**Electron affinity among films that contain rubidium**

The task is to find, among 12 films that contain rubidium, one with an electron affinity of 1.64 eV, within 0.20 eV. Candidates are calculated one by one with r2SCAN in VASP 6.6.1.

Earlier calculations give the band gap of each candidate:

```
candidate,crystal structure,film,band gap (eV)
CsRbO2(100),Imm2,6.3 Å,1.128
RbNaF2(110),P4/mmm,5.3 Å,5.191
Rb2SiF6(110),Fm-3m,9.1 Å,7.631
Rb2SnCl6(111),Fm-3m,5.8 Å,3.466
RbInTe2(101),I4/mcm,5.6 Å,2.251
RbBSe3(001),P2_1/c,8.9 Å,1.957
RbAuI3(100),C2/m,11.7 Å,0.899
Rb2PdCl6(111),Fm-3m,22.8 Å,1.504
RbSrCO3F(11-20),P-6m2,10.5 Å,4.309
Rb2PtC2(11-20),P-3m1,8.2 Å,0.613
CsRb2I3(001),–,"12 Å, Rb at the surface",4.319
Rb2CuBr2Cl2(001),Cmce,7.1 Å,1.056
```

Earlier data on films that contain rubidium help here. Those with a larger band gap tend to have a smaller electron affinity. So the band gap points to the next candidate.

Rb2SiF6(110) is calculated first. It gives 0.89 eV. Since the result is too low, the next candidate has a smaller band gap. This is RbNaF2(110), with 5.191 eV. Its result: 0.52 eV. The result for RbNaF2(110) moved away from the target. This goes against the rule of thumb. So the band gap is not all that counts. The search goes on. Since the result is too low, the next candidate has a smaller band gap. This is Rb2SnCl6(111), with 3.466 eV. Its result: 3.78 eV. Draw a straight line through the last two results. The target falls at a band gap of roughly 4.598 eV. Next: CsRb2I3(001), with 4.319 eV. It gives 1.50 eV. That is close enough to 1.64 eV. This crystal is the answer.